Runs with PBEsol in VASP are used to find the pressure at which C (diamond) reaches a change in volume per atom of -2.1 %. A deviation of up to 0.1 % is accepted. Calculations are available only at 5, 10, 15 and 20 GPa.

At 15 GPa, the first run gives -3.1 %. The value so far is below the target. The direction of change is not yet known. A second run at 10 GPa gives -2.1 %. The tolerance is met. The search took two runs in total.